Among 8 crystals that contain boron, we look for one whose maximum zone-centre phonon frequency without LO shift is 952.43 cm⁻¹, to within 20.00 cm⁻¹. Each candidate is calculated separately with MACE-MPA-0, using MACE. Earlier calculations provide the volume per atom of every candidate, which we collect here.

```
candidate  structure  volume per atom (Å³)
B3SbP4         P-4m2                 14.90
InB4Sb5          R3m                 21.17
Al5BP3N3          Cm                 13.89
GaB6P7           R3m                 12.55
AlBSb2           R3m                 23.88
LaSc2BO6         R32                 12.30
Fe2CoPtB2       Fmm2                  9.80
B6PN5             Cm                  6.94
```

The choice is guided by what earlier results show for crystals that contain boron. Within this group, a larger volume per atom mostly comes with a lower maximum zone-centre phonon frequency without LO shift.

The calculation for AlBSb2 comes first and gives 458.20 cm⁻¹.

That lies below the target, so we look for a smaller volume per atom. The choice is Fe2CoPtB2, whose volume per atom is 9.80 Å³, and the result is 524.59 cm⁻¹.

The result is below the target. We therefore choose a candidate with a smaller volume per atom, namely B6PN5 at 6.94 Å³, and obtain 956.39 cm⁻¹.

With this, the target of 952.43 cm⁻¹ is met, and the search among the crystals ends.